This memo tracks a search on MoB2 (P6/mmm). The pressure is varied until the lattice parameter c is 3.324 Å within 0.004 Å. All runs use PBE in Quantum ESPRESSO 7.5. Runs are possible at 0, 5, 10, 15 and 20 GPa only.

Run 1 at 15 GPa gives 3.257 Å.
The value so far is too low. Since pressure usually shortens the lattice parameters, the next setting is 10 GPa. It gives 3.278 Å.
A straight line through the last two runs reaches the target at about −1.0 GPa. The nearest available setting is 0 GPa. It gives 3.324 Å.
That meets the target. 0 GPa gives 3.324 Å. The search took three runs.

For reference, each run is listed below in sequence.

```
pressure (GPa)  c (Å)
15              3.257
10              3.278
0               3.324
```